We have 10 crystals of space group P3m1, and we want to find one with a mean nearest-neighbour distance of 2.59 Å, within 0.01 Å. The mean nearest-neighbour distance is calculated with PET-MAD-S 1.6 in UPET, one candidate at a time. To guide the search, we can use the mean atomic mass, which is known for all candidates. Here it is:

| candidate | mean atomic mass (u) |
|---|---|
| Mg5HgTe3S3 | 67 |
| InCuSe2 | 84 |
| InAuPdSn | 134 |
| AlIn3AsN3 | 61 |
| AlIn2AsP2 | 66 |
| MgZnPbS3 | 66 |
| ZnPbSe2 | 108 |
| Al2GaBi3 | 125 |
| CdHgTeSe | 130 |
| Au3PtSn2Bi2 | 180 |

Earlier calculations on crystals of space group P3m1 show a trend that guides our choice: crystals of this kind with a higher mean atomic mass mostly have a larger mean nearest-neighbour distance.

We begin the search with Au3PtSn2Bi2. The result is 2.81 Å. Since the value exceeds the target, the next candidate should have a lower mean atomic mass. The calculation for InAuPdSn, whose mean atomic mass is 134 u, gives 2.76 Å. To bring the value down, a crystal with a lower mean atomic mass is needed. InCuSe2, with a mean atomic mass of 84 u, gives 2.47 Å. The last two results define a straight line, and that line meets the target at a mean atomic mass of about 105 u. Of the remaining candidates, ZnPbSe2, with 108 u, is the best match. It gives 2.59 Å. This lies close enough to 2.59 Å, so the search ends with this crystal after four runs.